Using GPAW with MS2, a series of runs for SrAlGeH (P3m1) was made to locate the biaxial strain in the (10-10) plane that gives a mean nearest-neighbour distance of 2.112 Å to within 0.001 Å. Only the settings -1, 0, +1 and +2 % were accessible in the calculations.

The search begins at +1 %, where the result is 2.122 Å. Given that stretching a crystal usually moves its atoms apart, and that the value so far is too high, the next setting is 0 %. It gives 2.120 Å. The last step went in the right direction but not far enough, so the next run is at -1 %, which gives 2.112 Å. The result meets the target of 2.112 Å within the tolerance, which ends the search.

Listed in the following table, in the order in which they were carried out, are all runs described above.

| strain (%) | mean nearest-neighbour distance (Å) |
|---|---|
| 1 | 2.122 |
| 0 | 2.120 |
| -1 | 2.112 |